This search varies the biaxial strain in the (001) plane for BaHf2PbO6 (P4/mmm). The target minimum direct gap is 3.434 eV, within 0.020 eV. Each run is a calculation with PBEsol in VASP 6.6.1. The choice of setting is limited to -4.5, -3, -1.5 and 0 %.

First run at 0 %. Result: 3.573 eV. Run 1 was at an end of the available range. The value was too high. The search continues on the one remaining side. Setting -1.5 % gives 3.570 eV.

Right direction, too short a step. Next run further on, at -3 %: 3.479 eV. The value moved toward the target but did not reach it. So the run at -4.5 % goes further. It gives 3.366 eV. The search ends without a match. The target 3.434 eV lies between the results for -4.5 % and -3 %. These are neighbouring settings. Both results miss the tolerance. Setting -3 % comes closest, at 3.479 eV. Linear interpolation gives about -3.6 %.